The volume per atom of Si3As4 (P-43m) is to be brought to 21.273 Å³, within 0.030 Å³, by choosing the strain along [111] under uniaxial stress. PET-MAD-S 1.6 calculations in UPET 0.3.1 are used. The possible settings are -4.5, -3, -1.5 and 0 %. Values between them were not calculated.

At -1.5 %, the first result is 21.674 Å³. So far the value was too high. The search moved to -3 % because stretching a crystal usually gives it more volume. This run gave 21.454 Å³. By a linear estimate, the target lies at about -4.2 %. The run is made at -4.5 %, the nearest possible setting. It yields 21.254 Å³. The result lies within the tolerance. No further runs were needed.